## Finding the thickness of a film with (010) faces that gives SrS3 (Aea2) a chosen electron affinity

Which thickness of a film with (010) faces gives SrS3 (Aea2) an electron affinity of 2.7 eV, within 0.1 eV? To find out, we calculate the electron affinity with HSE06 in the unnamed plane-wave code at several settings. We can carry out runs at 4, 8.1, 12.1 and 16.1 Å and at no other settings.

The search opens with a run at 8.1 Å, which gives 3.1 eV. The value is too high, but from one run we cannot tell the direction. So we try 16.1 Å, which gives 3.3 eV. Wrong direction, then. At 4 Å, on the other side, the result is 2.7 eV. The search is finished, since this value is close enough to 2.7 eV. It took three runs.